Which share of S replaced by Te gives W2MoSe3S3 (single layer) a lattice parameter a of 3.26 Å, within 0.01 Å? Runs with PBE in CP2K settle this. Calculations can only be run at the following settings: 0, 33.3, 66.7 and 100 %.

A first calculation at 100 % yields 3.46 Å. The first run, at the outermost setting, gave a value that is too high. With that, the search can only move in one direction. Next comes 33.3 %, with a result of 3.33 Å.

The step was in the correct direction yet fell short, so we move further, to 0 %, and obtain 3.26 Å. That is close enough to the target, so we stop here.

The table below lists every run described above, in the order in which it was carried out.

```
share replaced (%),a (Å)
100,3.46
33.3,3.33
0,3.26
```